The target for AlH3 (Fd-3m) is a lattice parameter a of 9.0461 Å, within 0.0100 Å. The setting to find is the share of Al replaced by Ga, and PBEsol calculations in VASP are used for it. The available settings are 0, 25, 50, 75 and 100 %, and no others.

Run one is at 25 % and yields 9.0663 Å. The value is above the target. To see which way the setting acts, we try 75 % and get 9.1635 Å. The direction was wrong. A run on the other side, at 0 %, gives 9.0126 Å. No available setting hits 9.0461 Å. It lies between the results of the neighbouring settings 0 % and 25 %, and both miss the tolerance. Closest is 25 % at 9.0663 Å. By linear interpolation, the target would be reached at about 16 %.